Calculations with PBEsol in GPAW 26.7.0 are used to find the biaxial strain in the (001) plane at which the minimum direct gap of BaTe2 (I4/mcm) comes to 1.121 eV, allowing a deviation of 0.006 eV. The available settings are restricted to -1, 0, +1 and +2 %, and no intermediate values can be computed.

Starting at -1 %, one obtains 0.977 eV. The next run uses 0 % and gives 1.102 eV. It was chosen because the first run, at a setting at one end of the range, had given a value that was too low, which left only settings on one side. Although the change moved toward the target, it fell short, so the search proceeds further, to +1 %. The result there is 1.121 eV. The result is thus close enough to the target, and the search is complete after three runs.

For reference, every run is collected below in the order of execution.

\begin{tabular}{lr}
\hline
strain (\%) & minimum direct gap (eV) \\
\hline
-1 & 0.977 \\
0 & 1.102 \\
1 & 1.121 \\
\hline
\end{tabular}